# Pressure required for a target minimum direct gap of Li2Te (antifluorite)

Calculations with B3LYP in PySCF 2.15.1 determine the pressure at which the minimum direct gap of Li2Te (antifluorite) comes to 4.58 eV, within 0.01 eV. The crystal structures were relaxed beforehand with r2SCAN. Settings other than 0, 0.5, 1 and 2 GPa are not available.

At 0 GPa, the first result is 4.51 eV. With the first run at an extreme setting giving too low a value, the search can continue on one side only. It continues with 1 GPa, which gives 4.67 eV. By a straight line through the last two results, the target lies at about 0.44 GPa. Run at the nearest setting, 0.5 GPa: 4.58 eV. This meets the target within the tolerance, and no further runs are needed.